This memo describes a search among 12 crystals of space group P3m1 that contain selenium for a crystal whose band gap is 0.45 eV, within 0.04 eV. Each candidate is calculated in turn with r2SCAN in VASP 6.6.1. All calculations used structures that had been relaxed beforehand with PBEsol.

Below is a table of the candidates and their known mean atomic mass.

```
candidate      mean atomic mass (u)
GaAuTeSe                        118
Cd2HgSeS2                        95
Zn2TeSe                          84
ScAuSe2                         100
Be3Cd3SeS5                       50
Hg4SeS3                         122
ZnCdHgSe3                       103
Mg8Hg4Te7Se4S                    93
Cd2HgTe2Se                      127
TiSnSe                           82
GaAuSe2                         106
CdHgTeSe                        130
```

Among crystals of space group P3m1 that contain selenium, a higher mean atomic mass has mostly gone together with a smaller band gap in earlier results, and the search uses this to choose the next candidate. The search begins with CdHgTeSe. Its band gap is 0.00 eV. The result is below the target. We therefore move to a crystal with a lower mean atomic mass, namely GaAuTeSe (118 u), which gives 0.00 eV. This is too low, so the next candidate has a lower mean atomic mass: ZnCdHgSe3, whose mean atomic mass is 103 u. It gives 0.45 eV. That value is close enough to 0.45 eV, so this crystal is the one sought, found after three runs.